Goal: find, among 13 crystals that contain tellurium, a crystal whose elastic constant C11 is 58.92 GPa within 2.00 GPa. Calculations use MACE-MPA-0 in MACE, one candidate at a time. The table below collects the mean nearest-neighbour distance of each candidate, known from previous calculations.

```
candidate   structure  mean nearest-neighbour distance (Å)
MgZnTe2           R3m                                2.728
Al2TeO2        I4/mmm                                2.200
Zn5HgTeS5        P3m1                                2.408
Ga4GeSb2Te      I-42m                                2.560
Sc2TeO6           R-3                                1.957
LiInTeSe         P3m1                                2.840
AlAgPbTe4         I-4                                2.723
Pt3SnPbTeS        R3m                                2.521
MgHgTeSe         P3m1                                2.692
Zn6Te5O          P31m                                2.387
Zn3HgTe2S2       P3m1                                2.505
Mg6Te5Se         P3m1                                2.758
Cu4Te2SeS        P3m1                                2.394
```

Previous data on crystals that contain tellurium link a larger mean nearest-neighbour distance to a lower elastic constant C11 in most cases, and that steers which candidate comes next.

For Zn6Te5O, the first candidate, the calculated elastic constant C11 is 79.56 GPa.

Too high. Next is Ga4GeSb2Te, which has a larger mean nearest-neighbour distance (2.560 Å), giving 67.39 GPa.

The two most recent results, joined by a straight line, point to a mean nearest-neighbour distance of roughly 2.680 Å. MgHgTeSe, with 2.692 Å, is the nearest remaining candidate, and its calculation gave 59.11 GPa.

That matches the target within tolerance, and the search ends with this crystal.